### Finding the pressure that gives NbS (NiAs type) a chosen lattice parameter c

In this search, the setting that changes is the pressure, and the goal is a lattice parameter c of 6.641 Å for NbS (NiAs type), within 0.003 Å. All runs use PET-MAD-S 1.6 in UPET. Only the following settings can be computed: 0, 2.5, 5 and 7.5 GPa.

The first run, at 7.5 GPa, gives 6.623 Å. With the current result too low, physics offers a clear hint: pressure usually shortens the lattice parameters. Following that hint, the search moves to 2.5 GPa, which gives 6.660 Å. Following a straight line through the latest two runs leads to roughly 5.1 GPa. At 5 GPa, the closest setting, the value is 6.641 Å. This result is within the tolerance, which brings the search to an end.